## Finding a set formation energy among crystals of four elements

Target: a formation energy of -2.50 eV/atom, within 0.10 eV/atom. Candidates: 11 crystals of four elements. Each is calculated in turn with PBE in GPAW 26.7.0.

Known mean atomic mass for each candidate:

```
candidate    structure  mean atomic mass (u)
Y2ScAlO6           R-3                  34.6
Na2MnZnSb2       P-4m2                  68.3
In4SbAs2N           Pm                  93.1
SrCaFe4As4        Cmmm                  65.1
In2B2SbN3         Amm2                  51.9
Nb3Co2NiRu6       Pmm2                  88.5
Na2SnI3Br3        Fmm2                  87.2
Hf2TiSiO8        I-4m2                  46.7
Hf2SiPbO8           P2                  60.0
ZrTiVN3          P-3m1                  38.7
ZnAg2SiSe4          P1                  78.1
```

Among crystals of four elements, those with a higher mean atomic mass mostly have a higher formation energy. The search uses this.

Starting with Na2SnI3Br3 gives a formation energy of -0.97 eV/atom. Too high. Next is a crystal with a lower mean atomic mass, Hf2SiPbO8 at 60.0 u. Result: -2.46 eV/atom. This crystal meets the target. Done.